This entry records a search among 9 crystals of space group I4/mcm for a formation energy of -0.44 eV/atom, within 0.10 eV/atom. I run HSE06 in VASP for one candidate at a time.

For reference, here is the mean nearest-neighbour distance of every candidate from earlier calculations.

```
candidate  mean nearest-neighbour distance (Å)
SrTiO3                                   2.100
AlInTe2                                  2.822
ZrZnO3                                   2.099
AlGaSe2                                  2.578
SnPbO3                                   2.171
SrHfO3                                   2.176
AlTlSe2                                  2.609
ZnSnO3                                   2.056
CaSnO3                                   2.122
```

The choice is guided by earlier results for crystals of space group I4/mcm, where a larger mean nearest-neighbour distance has mostly come with a higher formation energy.

The first run, on CaSnO3, gives -2.28 eV/atom. The value falls short, so the next candidate is AlGaSe2, with the larger mean nearest-neighbour distance of 2.578 Å. I get -0.71 eV/atom. The last two results define a straight line that reaches the target at a mean nearest-neighbour distance of about 2.656 Å. Of the candidates not yet calculated, AlTlSe2 (2.609 Å) is closest, and its result is -0.86 eV/atom. With AlTlSe2 the value went the wrong way, contrary to the rule of thumb. The mean nearest-neighbour distance alone does not decide it, and I go on. To bring the value up I go to a larger mean nearest-neighbour distance: AlInTe2 at 2.822 Å gives -0.48 eV/atom. This is the crystal I was looking for.